Here is a search problem. For Zr2Ti3N5 (C2/m), at which strain along [001] under uniaxial stress does the density come to 6.16 g/cm³ within 0.01 g/cm³? The runs use SevenNet-l3i5 in SevenNet. Only the settings -2.4, -1.2, 0, +1.2 and +2.4 % are open to us, so we work with these.

At 0 %, the first calculation gives 6.13 g/cm³.

The current value is too low, and stretching a crystal usually lowers its density. Both together point to -1.2 % as the next setting. Running it gives 6.16 g/cm³. That is within the tolerance of the target, so no further runs are needed.